At what strain along [100] under uniaxial stress does HfSiC2 (P-4m2) have a minimum optical phonon frequency of 210 cm⁻¹, within 1 cm⁻¹? PBEsol runs in VASP 6.6.1 are used to find out. At -3, -2, -1 and 0 % a run is possible, and at no other setting.

At -3 %, the first result is 199 cm⁻¹.

Already at an end of the range, the first run gave a value that is too low. That leaves settings on one side only. Next is -2 %, which gives 203 cm⁻¹.

The last two results, joined by a straight line, point to about -0.2 %. At 0 %, the closest setting, the value is 212 cm⁻¹.

The target lies between the results at -2 % and 0 %. So -1 %, between them, comes next. It gives 207 cm⁻¹.

No setting hits the target. -1 % and 0 % are neighbours, and 210 cm⁻¹ lies between their results, but neither result is within the tolerance. Closest is 0 %, with 212 cm⁻¹. A straight line between the two reaches 210 cm⁻¹ at about -0.4 %.